The aim was to identify, among 12 crystals of space group P3m1 that contain nitrogen, a crystal whose estimated Vickers hardness is 5.3 GPa to within 0.5 GPa, with each candidate calculated in turn by PBEsol in VASP 6.6.1.

Earlier calculations provide the formation energy for every candidate, as summarized below.

| candidate | formation energy (eV/atom) |
|---|---|
| GaBN2 | -0.59 |
| Al2InPN2 | -0.48 |
| GaInN2 | -0.25 |
| AlGa2N3 | -0.92 |
| AlIn2N3 | -0.42 |
| Al2GaPN2 | -0.63 |
| Ga3InAs2N2 | -0.01 |
| In3P2N | 0.01 |
| AlGa2As2N | -0.27 |
| AlGaIn2N4 | -0.46 |
| AlIn3N4 | -0.32 |
| GaBPN | -0.48 |

The choice among the candidates is guided by earlier results for crystals of space group P3m1 that contain nitrogen, in which a higher formation energy mostly came with a lower estimated Vickers hardness.

Calculated first, AlIn2N3 has an estimated Vickers hardness of 9.7 GPa. With the result above the target, we turned to GaInN2, whose formation energy of -0.25 eV/atom is higher, and found 10.8 GPa. The value for GaInN2 departs further from the target, against the expected trend, so the formation energy is evidently not the only factor. As the result is too high, In3P2N was taken next because of its higher formation energy, 0.01 eV/atom, and it gives 4.7 GPa. On a linear estimate from the two most recent results, the target corresponds to a formation energy near -0.02 eV/atom. The closest remaining candidate is Ga3InAs2N2, at -0.01 eV/atom. Its result is 5.6 GPa. This matches the target of 5.3 GPa within the tolerance, so this crystal is the one in question.